The objective is a lattice parameter a of 4.6018 Å for CaMg2Sb2 (P-3m1), to within 0.0040 Å, by adjusting the pressure. Each run is a PBEsol calculation in GPAW 26.7.0. Calculations are available only at the following settings: 0, 1, 2 and 3 GPa.

An initial run is made at 0 GPa and gives 4.6327 Å. With the result too high, the next setting is chosen on the side indicated by physics: pressure usually shortens the lattice parameters. The run at 1 GPa returns 4.6027 Å. This satisfies the tolerance, and the search is concluded.